The mean nearest-neighbour distance of Al4SbAsP2 (Pmm2) should reach 2.421 Å, within 0.002 Å. The biaxial strain in the (010) plane needed for this is found from PBEsol calculations in VASP. Calculations are available only at the following settings: -3, -2, -1 and 0 %.

The run at −2 % comes first and gives 2.411 Å.

The value so far is too low. Since stretching a crystal usually moves its atoms apart, the next run uses −1 %, which gives 2.422 Å.

The target of 2.421 Å is thus met within the tolerance, and the search stops here.